**TiMo2C3 (P-6m2): adjusting biaxial strain in the (0001) plane to reach a prescribed density**

The question addressed is which biaxial strain in the (0001) plane brings the density of TiMo2C3 (P-6m2) to 7.167 g/cm³, within 0.020 g/cm³. Answers are obtained from SevenNet-l3i5 calculations carried out in SevenNet. Within this study, a crystal can be evaluated at 0, +1.5, +3 and +4.5 % only.

The initial setting is +3 %. This gives 6.998 g/cm³. The result up to this point is too low. Given that stretching a crystal usually lowers its density, the setting 0 % is examined next. It gives 7.314 g/cm³. A linear estimate from the two latest runs gives approximately +1.4 %. The nearest available setting is +1.5 %, where the result is 7.155 g/cm³. With this result inside the tolerance, the search is complete after three runs.